We look for the pressure that brings the lattice thermal conductivity at 300 K of WS2 (P6_3/mmc) to 132.6 W/(m K), within 0.4 W/(m K), calculating each setting with PET-OMat-S+D3(BJ) in UPET. We can only run the calculations at 0, 2, 4 and 6 GPa.

Run one is at 0 GPa. It gives 127.4 W/(m K). The value from the first run, made at the extreme setting, is too low. With only one direction left, we take 2 GPa next. The result is 129.7 W/(m K).

A straight line through the last two runs reaches the target at about 4.5 GPa. The nearest available setting is 4 GPa, which gives 132.5 W/(m K). This meets the target of 132.6 W/(m K) within the tolerance. The search is complete.